We searched for the share of In replaced by Al that brings the lattice parameter a of MgIn4CdS8 (F-43m) to 10.196 Å within 0.030 Å, using PET-OMAD-S in UPET. The calculations are limited to 0, 25, 50, 75 and 100 %.

The run at 25 % comes first and gives 10.657 Å. Since the value is too high and one run leaves the direction open, we test 0 % and get 10.807 Å. The step went astray. At 75 %, on the other side, the result is 10.352 Å. Still short of the target after the last step, we go further to 100 %, which yields 10.202 Å. This lies close enough to the target of 10.196 Å, and the search is complete after four runs.

In order of execution, the runs were as follows.

```json
[
  {"share replaced (%)": 25, "a (Å)": 10.657},
  {"share replaced (%)": 0, "a (Å)": 10.807},
  {"share replaced (%)": 75, "a (Å)": 10.352},
  {"share replaced (%)": 100, "a (Å)": 10.202}
]
```